Which biaxial strain in the (100) plane gives ThCN (C2/m) a volume per atom of 17.34 Å³, within 0.03 Å³? Runs with SevenNet-l3i5 in SevenNet are used to find it. Runs are available only at -2, -1, 0, +1 and +2 %.

Run one is at 0 % and gives 17.02 Å³. The last result was too low. The next setting was chosen on the side indicated by a known effect. That effect is that stretching a crystal usually gives it more volume. With +1 %, the value is 17.20 Å³.

A straight line through the last two runs reaches the target at about +1.8 %. The nearest available setting is +2 %. It gives 17.32 Å³. No further runs are needed. The tolerance is met.

Each run described above appears in the table below. The order is the order of computation.

```
strain (%)  volume per atom (Å³)
0                          17.02
1                          17.20
2                          17.32
```